The target is a volume per atom of 12.7 Å³, with a tolerance of 0.1 Å³. There are 11 crystals that contain iron to choose from. Each volume per atom comes from a PBE calculation in the unnamed plane-wave code.

The mean atomic mass is already known for each candidate. It is listed below.

<table>
<tr><th>candidate</th><th>mean atomic mass (u)</th></tr>
<tr><td>FeCo2Au4 (R-3m)</td><td>137.37</td></tr>
<tr><td>FeO (R-3m)</td><td>35.92</td></tr>
<tr><td>Fe3Co2Pt (Cmmm)</td><td>80.08</td></tr>
<tr><td>Fe3CoAuPd (Amm2)</td><td>88.31</td></tr>
<tr><td>FeNi3PtRu3 (P-4m2)</td><td>91.28</td></tr>
<tr><td>Fe2Ni2Mo (C2/m)</td><td>65.01</td></tr>
<tr><td>FeCuSi4 (R-3m)</td><td>38.62</td></tr>
<tr><td>Fe2CoPt (Amm2)</td><td>91.43</td></tr>
<tr><td>Fe2NiSn (Ama2)</td><td>72.27</td></tr>
<tr><td>MnFe5CoNi (P4/mmm)</td><td>56.47</td></tr>
<tr><td>FeNi (C2/m)</td><td>57.27</td></tr>
</table>

For crystals that contain iron, earlier data link mean atomic mass and volume per atom. A higher mean atomic mass mostly comes with a larger volume per atom. The search follows this link. First, Fe2Ni2Mo is calculated. It gives 12.2 Å³. The result is below the target. The next candidate should have a higher mean atomic mass. That is Fe3Co2Pt, at 80.08 u, which gives 12.5 Å³. A straight line through the last two results puts the target at a mean atomic mass of about 90.13 u. Of the crystals left, FeNi3PtRu3 comes nearest, with 91.28 u. It gives 12.7 Å³. This crystal reaches 12.7 Å³ within the tolerance. The search stops here.